This section determines the strain along [1-100] under uniaxial stress at which Al3Ir (R-3m) has a volume per atom of 15.029 Å³, within 0.010 Å³, using PBEsol in VASP. Only the following settings are available for the runs: -2.4, -1.6, -0.8 and 0 %.

A first run at 0 % results in 15.097 Å³.

So far the value is too high. Since stretching a crystal usually gives it more volume, the next setting lies on the side that corrects this, and −0.8 % gives 15.028 Å³.

This lies within the tolerance, and the search ends here.

About −0.788 % would give exactly 15.029 Å³, interpolating between the runs.